At which uniaxial strain along z does the volume per atom of Os (hcp) come to 13.79 Å³, within 0.01 Å³? We find out with PBEsol in the unnamed plane-wave code. Only a fixed set of settings is available: -3, -2.5, -2, -1.5, -1, -0.5, 0, +0.5, +1, +1.5, +2 and +2.5 %.

We begin with 0 %. This gives 13.90 Å³. Our current result is too high. Because stretching a crystal usually gives it more volume, we choose −3 % next. That run gives 13.48 Å³. A straight line through the last two runs reaches the target at about −0.79 %. The nearest available setting is −1 %. It gives 13.76 Å³. The target falls between the runs at −1 % and 0 %. We test −0.5 % in between. The result is 13.83 Å³. We find no suitable setting. The target of 13.79 Å³ falls between the results for the neighbouring settings −1 % and −0.5 %. Both lie outside the tolerance. Of the two, −1 % comes closest with 13.76 Å³. Interpolating in a straight line, we estimate the target at about −0.79 %.